The minimum direct gap of MgO2 (Pa-3) depends on the biaxial strain in the (001) plane. The setting at which it reaches 8.196 eV, within 0.007 eV, is located here by calculations with HISS in the unnamed plane-wave code. It should be understood that results can be obtained solely at -4.5, -3, -1.5 and 0 %.

At 0 %, the starting point, the result is 8.136 eV. The next run uses −3 % and gives 8.239 eV. It was chosen because the first run, at a setting at one end of the range, had given a value that was too low, which left only settings on one side. Drawing a straight line through the two most recent results, one expects the target at roughly −1.7 %. At −1.5 %, the nearest setting to this, the value is 8.193 eV. The result is thus close enough to the target, and the search is complete after three runs.

All runs discussed in this entry are summarised in the table below, in chronological order.

\begin{tabular}{lr}
\hline
strain (\%) & minimum direct gap (eV) \\
\hline
0 & 8.136 \\
-3 & 8.239 \\
-1.5 & 8.193 \\
\hline
\end{tabular}